Searching crystals of space group R-3m for a target linear thermal expansion coefficient at 300 K

Which of 12 crystals of space group R-3m reaches a linear thermal expansion coefficient at 300 K of 12.63 ×10⁻⁶/K, to within 0.80 ×10⁻⁶/K? Candidates are calculated in turn with PET-OMAD-S in UPET 0.3.1.

The table below lists the shear modulus of every candidate, taken from earlier calculations.

| candidate | shear modulus (GPa) |
|---|---|
| TaV2B6 | 214 |
| GaAlN2 | 160 |
| LuTlTe2 | 17 |
| Ba2AsCl | 16 |
| Lu2YB6 | 151 |
| Ni3Pb2Se2 | 24 |
| CoPdO2 | 86 |
| Al2PN | 54 |
| Ca2AsI | 19 |
| Sc2ZrB6 | 191 |
| TlBiS2 | 22 |
| Ba2BrN | 17 |

For crystals of space group R-3m, earlier results link a higher shear modulus with a smaller linear thermal expansion coefficient at 300 K in most cases, which indicates where to look next.

1. Calculation starts with CoPdO2, whose linear thermal expansion coefficient at 300 K comes out at 5.85 ×10⁻⁶/K.
2. A value that is too low calls for a lower shear modulus, so Ni3Pb2Se2, whose shear modulus is 24 GPa, is calculated next, giving 25.11 ×10⁻⁶/K.
3. Following a straight line through the two latest results, the target lies at a shear modulus near 64 GPa, so Al2PN (54 GPa), the nearest remaining candidate, is tried and gives 12.19 ×10⁻⁶/K.

This is the crystal that matches 12.63 ×10⁻⁶/K, found after three runs.